The density of La2Se2O (P2_1/c) is to be brought to 6.412 g/cm³, within 0.010 g/cm³, by choosing the biaxial strain in the (001) plane. Calculations use PBEsol in VASP. Only the settings -1.6, -0.8, 0, +0.8 and +1.6 % are available for calculation.

At 0 %, the first run yields 6.294 g/cm³.

The last result was too low. The relevant physical fact is that stretching a crystal usually lowers its density. Accordingly, -0.8 % was chosen next. This run gave 6.353 g/cm³.

A linear estimate from the last two runs places the target near -1.60 %. The run at -1.6 %, the nearest available setting, gives 6.411 g/cm³.

The target is met at -1.6 %, with 6.411 g/cm³. In total, three runs were made.